A worked example: share of Ni replaced by Ag and the density of FeNiPt2 (P4/mmm)

Here we search for one setting. What share of Ni replaced by Ag brings the density of FeNiPt2 (P4/mmm) to 15.081 g/cm³? We accept any result within 0.005 g/cm³. The runs use MACE with MACE-MPA-0. We can only run the calculation at a fixed set of settings. These are 0, 33.3, 66.7 and 100 %.

The first run is at 0 %. It gives 15.204 g/cm³. The first run sat at the edge of the available settings. Its result was too high, so every remaining candidate lies on one side. We try 33.3 % and get 15.123 g/cm³. That step helped, but not enough. We take the next one in the same direction, to 66.7 %. It returns 15.078 g/cm³. That is within the tolerance, so the search ends.